Calculations with VASP at the PBEsol level are employed to determine the biaxial strain in the (0001) plane at which the density of Cd5Te4Se (R3m) equals 6.003 g/cm³ within 0.020 g/cm³. Calculations are available only at -3.6, -2.4, -1.2 and 0 %, so the answer has to be drawn from these settings.

A calculation at 0 % provides the starting value of 5.797 g/cm³. The result so far was too low, and since stretching a crystal usually lowers its density, the next run used −2.4 %, which gave 5.962 g/cm³. The last step did not go far enough, so the search advances to −3.6 %, obtaining 6.047 g/cm³. No available setting satisfies the target of 6.003 g/cm³. The results for the adjacent settings −3.6 % and −2.4 % lie on either side of it without coming within the tolerance, and the nearer of them, −2.4 %, gives 5.962 g/cm³. Interpolating linearly between the two suggests that the target would be reached at about −3.0 %.